## Screening of films with (001) faces for electron affinity

Which of 13 films with (001) faces has an electron affinity of 1.27 eV, within 0.10 eV? The electron affinity is calculated for one candidate at a time with PBE in the unnamed plane-wave code. Earlier calculations provide the band gap for every candidate, as shown below.

| candidate | crystal structure | film | band gap (eV) |
|---|---|---|---|
| RbF(001) | rock salt | 23.0 Å | 4.88 |
| Mg2ZnO3(001) | Immm | 9.1 Å | 1.35 |
| RbCl(001) | rock salt | 13.4 Å | 4.70 |
| TiO2(001) | I4_1/amd | 19.4 Å | 1.43 |
| KSbSe2(001) | P2/c | 6.3 Å | 1.10 |
| PbSe(001) | rock salt | 12.5 Å | 1.04 |
| CdAs(001) | Pbca | 4.1 Å | 1.07 |
| MgTe(001) | rock salt | 14.9 Å | 0.47 |
| YTaO4(001) | P2_1 | 5.4 Å | 2.36 |
| ScAl2InO6(001) | P2_1/c | 7.7 Å | 1.36 |
| SrMoO4(001) | I4_1/a | 6.1 Å | 3.81 |
| GeO2(001) | C2/m | 19.2 Å | 1.49 |
| HfO2(001) | P2_1/c | 13.2 Å | 3.81 |

The choice is guided by earlier results for films with (001) faces, in which the electron affinity is mostly smaller where the band gap is larger.

The first calculation, of PbSe(001), yields 3.49 eV.

Too high, so the search turns to a larger band gap, choosing SrMoO4(001) (3.81 eV), which gives 3.27 eV.

The value is too high. RbF(001) is calculated next, because its band gap of 4.88 eV is larger. The result is 0.80 eV.

From the last two results, a linear estimate gives a band gap of about 4.68 eV. The closest candidate left is RbCl(001) (4.70 eV), which gives 1.31 eV.

This meets the target of 1.27 eV within the tolerance, so the crystal is the one looked for.